To find where the electron affinity of SnS (single layer) comes to 3.241 eV, within 0.006 eV, we vary the biaxial strain in its plane and calculate each setting with PBEsol in Quantum ESPRESSO 7.5. We can compute the crystal only at -0.75, 0, +0.75 and +1.5 %.

The search opens at 0 % with a result of 3.208 eV. Too low. To find the direction, we add a run at -0.75 % and obtain 3.182 eV. Fitting a straight line to the last two runs, we expect the target at about +0.95 %. The run at +0.75 %, the nearest setting, returns 3.242 eV. The value falls inside the tolerance around the target, which ends the search after three runs.